BeSe (zinc blende): determination of the share of Se replaced by S that yields a specified refractive index

For BeSe (zinc blende), the share of Se replaced by S was sought at which the refractive index equals 2.29 to within 0.01, using VASP 6.6.1 with PBE+D4. All structures were relaxed beforehand with PBE, and these geometries were kept for the present calculations. Of all conceivable settings, runs are possible only at 0, 25, 50, 75 and 100 %.

The first setting tested was 75 %, giving 2.34. Being above the target, this value calls for a second run to show which way to go. At 100 %, 2.29 was obtained. This is within the tolerance of the target, and the search was ended after two runs.